Among 10 crystals that contain germanium, a crystal is sought whose maximum zone-centre phonon frequency without LO shift is 808.31 cm⁻¹, to within 20.00 cm⁻¹. For this purpose the maximum zone-centre phonon frequency without LO shift is calculated candidate by candidate with MACE-MPA-0+D3(BJ) using MACE. For all candidates the mean atomic mass is known in advance. The values are given in the following table.

| candidate | structure | mean atomic mass (u) |
|---|---|---|
| GePbAsP | R3m | 96 |
| Na2GeS3 | Cmc2_1 | 36 |
| Ge2SnN4 | P2_1/m | 46 |
| Zr3Hf3Ge2O16 | C2 | 50 |
| SiGeSn2O8 | I-4 | 39 |
| PbGeO3 | R32 | 66 |
| Mg2SiGeN4 | I-4 | 26 |
| SiGe2SnO8 | Cmm2 | 35 |
| HfSiGe2O8 | P3m1 | 40 |
| SiGe2PbO8 | Cmmm | 42 |

For crystals that contain germanium, a higher mean atomic mass has mostly been found to go with a lower maximum zone-centre phonon frequency without LO shift in earlier results, and the choice of the next candidate is guided accordingly.

For the first candidate, Zr3Hf3Ge2O16, the calculation gives 751.58 cm⁻¹. This result is too low, so a crystal with a lower mean atomic mass is taken next: Ge2SnN4, with a mean atomic mass of 46 u. It gives 798.46 cm⁻¹. This crystal meets the target of 808.31 cm⁻¹ within the tolerance and is thus the one that was sought. The search required two runs.